**Adjusting biaxial strain in the (001) plane to reach a set maximum zone-centre phonon frequency without LO shift for NbAlO4 (Pbcn)**

Runs with PBEsol in the unnamed plane-wave code are used to locate the biaxial strain in the (001) plane at which the maximum zone-centre phonon frequency without LO shift of NbAlO4 (Pbcn) equals 856.5 cm⁻¹, within 3.0 cm⁻¹. The calculations can be done at -2.4, -1.2, 0, +1.2 and +2.4 % and at no other settings.

Initial setting 0 %. Result: 839.4 cm⁻¹. With the value too low and only one run so far, the next run is at +2.4 %. It gives 810.9 cm⁻¹. A linear estimate gives about −1.4 %. Run at −1.2 %, nearest possible: 854.6 cm⁻¹. The target was 856.5 cm⁻¹, and this result is within tolerance. Done.